## Which of the crystals of two elements reaches the wanted basal-plane thermal expansion coefficient at 300 K?

Which of 11 crystals of two elements has a basal-plane thermal expansion coefficient at 300 K of 11.9 ×10⁻⁶/K, within 0.5 ×10⁻⁶/K? We calculate the basal-plane thermal expansion coefficient at 300 K one candidate at a time with PET-OMAD-S in UPET 0.3.1. The table shows the shear modulus of every candidate, taken from earlier calculations.

\begin{tabular}{lrr}
\hline
candidate & structure & shear modulus (GPa) \\
\hline
Na3As & P6\_3/mmc & 14 \\
InAu2 & I4/mmm & 10 \\
Sr2Bi & I4/mmm & 20 \\
Hg2Pt & P4/mmm & 29 \\
BePd2 & I4/mmm & 71 \\
ZnSe & wurtzite & 29 \\
AlN & wurtzite & 117 \\
VAs & NiAs type & 98 \\
BaSi2 & CdI2 type & 34 \\
TiAl & I4\_1/amd & 43 \\
Al3Rh & P-6m2 & 41 \\
\hline
\end{tabular}

The search relies on earlier results for crystals of two elements, in which a higher shear modulus mostly comes with a smaller basal-plane thermal expansion coefficient at 300 K.

We start with Al3Rh, which gives 17.3 ×10⁻⁶/K.

We are above the target and move to a higher shear modulus: BePd2, at 71 GPa, yields 10.8 ×10⁻⁶/K.

To bring the value up, we take TiAl, a crystal with a lower shear modulus of 43 GPa. The result is 12.2 ×10⁻⁶/K.

This crystal meets the criterion, and the search closes.